Search among crystals of two elements for a target elastic constant C44

Objective: an elastic constant C44 of 68.18 GPa ± 4.00 GPa among 13 crystals of two elements. Method: WC in SIESTA, one candidate per run.

Table of mean nearest-neighbour distances for all candidates, taken from earlier calculations:

```json
[
  {"candidate": "CdO (rock salt)", "mean nearest-neighbour distance (Å)": 2.3532},
  {"candidate": "SnC (zinc blende)", "mean nearest-neighbour distance (Å)": 2.1995},
  {"candidate": "NaGe2 (CdI2 type)", "mean nearest-neighbour distance (Å)": 2.7087},
  {"candidate": "ZrC (zinc blende)", "mean nearest-neighbour distance (Å)": 2.1905},
  {"candidate": "NiO (R-3m)", "mean nearest-neighbour distance (Å)": 2.0669},
  {"candidate": "MgTe (wurtzite)", "mean nearest-neighbour distance (Å)": 2.7940},
  {"candidate": "LiPd (WC type)", "mean nearest-neighbour distance (Å)": 2.6104},
  {"candidate": "HfC (zinc blende)", "mean nearest-neighbour distance (Å)": 2.1656},
  {"candidate": "ZnTe (zinc blende)", "mean nearest-neighbour distance (Å)": 2.6545},
  {"candidate": "HgSe (zinc blende)", "mean nearest-neighbour distance (Å)": 2.6860},
  {"candidate": "ZnSe (wurtzite)", "mean nearest-neighbour distance (Å)": 2.4610},
  {"candidate": "Si3Ge (P-4m2)", "mean nearest-neighbour distance (Å)": 2.3817},
  {"candidate": "ZnO (rock salt)", "mean nearest-neighbour distance (Å)": 2.1311}
]
```

In earlier results for crystals of two elements, mean nearest-neighbour distances and elastic constants C44 mostly moved in opposite directions: a larger mean nearest-neighbour distance, a lower elastic constant C44. This trend guides the selection here.

MgTe is calculated first and gives 9.86 GPa. Too low. Moving to a smaller mean nearest-neighbour distance, CdO (2.3532 Å) is calculated and yields 51.00 GPa. By a linear estimate the target corresponds to a mean nearest-neighbour distance of about 2.1691 Å. The nearest remaining candidate, HfC (2.1656 Å), gives 55.35 GPa. Since the result is below target, NiO is chosen for its smaller mean nearest-neighbour distance of 2.0669 Å. It gives 99.73 GPa. A straight line through the last two results puts the target at a mean nearest-neighbour distance of about 2.1371 Å. Of the remaining candidates, ZnO (2.1311 Å) is nearest. It gives 66.14 GPa. This crystal meets the target, and no further candidates need to be checked.